**Finding the share of Sc replaced by Al at which YSc5N6 (C2/m) reaches a target maximum zone-centre vibration frequency**

Here the share of Sc replaced by Al is varied until the maximum zone-centre vibration frequency of YSc5N6 (C2/m) comes to 751.18 cm⁻¹, allowing 6.00 cm⁻¹ either way. Each run is a PBE calculation in the unnamed plane-wave code. Only the following settings can be run: 0, 20, 60 and 80 %.

I started at 0 %, which gives 637.95 cm⁻¹.

The first run used a setting at one end of the range, and its value came out too low. That leaves only the settings on one side, so the next run uses 20 %. It gives 667.90 cm⁻¹.

The linear estimate from the last two runs is about 76 %. The nearest setting I can use is 80 %, and it gives 754.82 cm⁻¹.

This result is close enough to 751.18 cm⁻¹, and the search ends after three runs.